# Adjusting thickness of a film with (001) faces to obtain a given minimum direct gap for SiO2 (P4_12_12)

Calculations with PBE, run in GPAW, are used to locate the thickness of a film with (001) faces at which the minimum direct gap of SiO2 (P4_12_12) comes to 3.66 eV, with a tolerance of 0.02 eV. Calculations are available at 5.3, 7.1, 8.8 and 10.6 Å and at no other settings.

A first calculation is made at 8.8 Å and returns 3.60 eV.

Too low as it stands, the result leaves open which direction to take, so a second calculation follows at 10.6 Å. It yields 3.66 eV.

That is close enough to the target of 3.66 eV, so no further run is needed.